The aim was a density of 6.43 g/cm³ for ZnHgSeS (R3m), to within 0.02 g/cm³, by adjusting the biaxial strain in the (0001) plane. The calculations used PET-MAD-S 1.6+D3(BJ) in UPET. Calculations can only be run at the following settings: -3, -1.5, 0, +1.5 and +3 %.

At 0 %, the calculation gives 6.56 g/cm³.

At this point the result is too high. It is known that stretching a crystal usually lowers its density, so the search moves to +3 %. This gives 6.33 g/cm³.

Drawing a straight line through the two most recent points puts the target near +1.7 %, so the next run is at +1.5 %, the closest setting available, and it yields 6.44 g/cm³.

This meets the target within the tolerance. The search is complete after three runs.

All of the runs discussed so far are collected in the following table, in the sequence in which they were performed.

```
strain (%),density (g/cm³)
0,6.56
3,6.33
1.5,6.44
```